### Search over the biaxial strain in the (001) plane for a target band gap of Na4LiF5 (I4/mmm)

We searched for the biaxial strain in the (001) plane that brought the band gap of Na4LiF5 (I4/mmm) to 6.197 eV, within 0.020 eV, using PBE calculations performed with VASP. The grid of settings comprised -2, -1, 0, +1 and +2 % only.

The initial setting was +1 %, giving 6.001 eV. A second run was needed to determine the direction, because the value was too low. At +2 % it gave 5.901 eV. According to a linear estimate based on the last two runs, the target lay at about -1.0 %. The next run was therefore made at -1 %, giving 6.202 eV. The result met the target of 6.197 eV within the tolerance, so no further runs were made.